A series of PBEsol calculations with VASP was used to identify the share of Zn replaced by Hg at which the volume per atom of ZnCd3S4 (Cm) comes to 24.4 Å³, within 0.1 Å³. Calculations are available only at the following settings: 0, 33.3, 66.7 and 100 %.

The search started at 0 % with a result of 23.3 Å³. The first run used the extreme setting and returned a value that was too low. This left settings on a single side of it, of which 33.3 % was tried next. The result was 23.8 Å³.

A straight line through the last two runs reaches the target at about 73 %. The nearest available setting, 66.7 %, gives 24.4 Å³. With the target of 24.4 Å³ reproduced within the tolerance, the search is complete.